The volume per atom of Al4CuRu (P4/mmm) versus the biaxial strain in the (001) plane, and where it meets the target

To find the biaxial strain in the (001) plane at which the volume per atom of Al4CuRu (P4/mmm) comes to 16.62 Å³ (within 0.02 Å³), I ran PBEsol calculations in VASP. The available runs are at 0, +0.75, +1.5 and +2.25 %, and computing at any other setting was not possible.

Starting at +1.5 %, the result is 16.49 Å³.
Given that stretching a crystal usually gives it more volume and that the result is too low, +2.25 % is next. That run returned 16.63 Å³.
With that, the target is met within tolerance and no further runs are needed.
Exactly 16.62 Å³ would fall at about +2.196 %, interpolated between the runs.